### Finding the biaxial strain in the (0001) plane at which MgGaInO4 (R3m) reaches a target band gap

At which biaxial strain in the (0001) plane does the band gap of MgGaInO4 (R3m) come to 2.12 eV, within 0.02 eV? This was determined from PBE calculations in CP2K. The crystal structures used here had previously been relaxed with PBEsol. Within this study, runs can be made at -3, -1.5, 0, +1.5 and +3 % and at no other setting.

Our initial setting of -3 % gives 2.30 eV.

0 % was tried next, because the first run, made at the end of the range of settings, gave a value that was too high and left candidates on one side only. It gave 2.13 eV.

Since this result is within the tolerance, no further runs were needed. In total, the search took two runs.